# Selecting from crystals that contain indium by density

Which of 15 crystals that contain indium has a density of 8.532 g/cm³, within 0.200 g/cm³? We calculate the density with HSE06 in the unnamed plane-wave code, one candidate at a time.

The following list shows the mean atomic mass, known for all candidates.

| candidate | structure | mean atomic mass (u) |
|---|---|---|
| GaIn3P4 | Pm-3m | 67.26 |
| V2In | I4/mmm | 72.23 |
| InCuPd2 | I4/mmm | 97.80 |
| InAg2 | Cmcm | 110.19 |
| In2Cu2SeS3 | C2 | 66.49 |
| In3AgAs2Se2 | P-4m2 | 95.01 |
| In4CoPd | P4/mmm | 104.11 |
| In7Au4Sb | P-43m | 142.78 |
| InAg2Au | P4/mmm | 131.88 |
| In3Ni2 | P-3m1 | 92.37 |
| Ga3In2N5 | R3m | 50.88 |
| AlInSe2 | P4/mmm | 74.94 |
| AlGaIn2Sb4 | R3m | 101.67 |
| Al2GaInCu4O8 | C2/m | 38.79 |
| In2Au2SnSb | R3m | 144.01 |

Earlier results for crystals that contain indium show a trend: the mean atomic masses and densities mostly rise together. This trend steers the choice of the next candidate. The candidate InAg2Au goes first and gives 11.809 g/cm³. The value is too high. Next comes In3Ni2, with a lower mean atomic mass of 92.37 u, and it gives 8.713 g/cm³. After two runs, In3Ni2 gives 8.713 g/cm³ and meets the target of 8.532 g/cm³.